Consider 9 crystals that contain aluminium. Using PBEsol in GPAW 26.7.0, we calculate the density candidate by candidate until one reaches 4.811 g/cm³ within 0.200 g/cm³. We begin with the mean atomic mass, already known for each candidate and collected in the table.

```
candidate  structure  mean atomic mass (u)
VAl3          I4/mmm                  33.0
AlB2N3         I-4m2                  15.1
ScAlAs2       P4/mmm                  55.4
AlCo2Ni         Pmmm                  50.9
Rb2AlAuF6      Fm-3m                  50.9
ZnAl            Pmma                  46.2
AlSbO4           I-4                  35.5
Al2NiPt         P2_1                  76.9
Al7Co5Pt2       P2/m                  62.4
```

Earlier results for crystals that contain aluminium show that those with a higher mean atomic mass mostly have a higher density, and we use this to guide the choice among the candidates.

We start with AlSbO4, for which the calculation gives 3.084 g/cm³.

We are below the target and therefore move to a higher mean atomic mass. For AlCo2Ni, at 50.9 u, we find 7.648 g/cm³.

Joining the last two results by a straight line, we expect the target near a mean atomic mass of 41.3 u. The closest remaining candidate is ZnAl, at 46.2 u, which yields 4.959 g/cm³.

The result meets the condition, so this is the crystal sought, found after three runs.